Target: a band gap of 4.481 eV ± 0.009 eV for MgO (rock salt). Setting varied: strain along [001] under uniaxial stress. Method: rev-vdW-DF2, run in CP2K. Only the settings -1.6, -0.8, 0, +0.8 and +1.6 % are available for runs.

A first run at 0 % yields 4.596 eV. This is too high, and one run does not show which way to go. A second run at +1.6 % gives 4.484 eV. The target 4.481 eV is met within the tolerance, and the search ends.